Effect of strain along [001] under uniaxial stress on the density of Pb3SeS2 (I4/mmm)

This section determines, by r2SCAN calculations in VASP, the strain along [001] under uniaxial stress for which the density of Pb3SeS2 (I4/mmm) is 7.58 g/cm³, within 0.01 g/cm³. No settings other than 0, +0.5, +1 and +1.5 % are accessible to calculation.

The initial run is made at +1 % and gives 7.60 g/cm³. At this stage the result was too high. It is known that stretching a crystal usually lowers its density. Accordingly, the search moved to +1.5 %, where the calculated value was 7.57 g/cm³.

As this is within the tolerance of the target value, no further runs were made. The search required two runs. Interpolation between the runs places exactly 7.58 g/cm³ at about +1.333 %.